For Zr3Hf2Ti3Si8 (Pmm2), the pressure is sought that gives a lattice parameter c of 9.012 Å to within 0.100 Å. Each setting is evaluated with r2SCAN in VASP. Calculations are available only at 0, 3, 6 and 12 GPa, so the question can be answered only for these settings.

The search begins at 0 GPa, where the result is 9.545 Å.

It is known that pressure usually shortens the lattice parameters. With the current value too high, the search therefore continues at 6 GPa, where the result is 9.263 Å.

From a straight line through the latest two points, the target is expected at about 11.3 GPa. The next run therefore uses 12 GPa, the closest available setting, and yields 8.612 Å.

The target 9.012 Å falls between the results for 6 GPa and 12 GPa, which are adjacent settings. Both miss the tolerance. Closest: 6 GPa, at 9.263 Å. A straight line between the two results crosses the target near 8.3 GPa.